Using PBEsol in VASP, we search for the biaxial strain in the (010) plane at which the maximum zone-centre phonon frequency without LO shift of SiGe (Pmma) comes to 504 cm⁻¹, allowing a deviation of 2 cm⁻¹. The calculations cover only the settings -3, -2, -1 and 0 %.

We begin at 0 % and obtain 480 cm⁻¹. With the first run at the outermost setting and its value too low, all remaining settings lie on a single side. The calculation therefore continues with -2 %, which yields 503 cm⁻¹. After two runs, the setting -2 % yields 503 cm⁻¹ and so meets the target.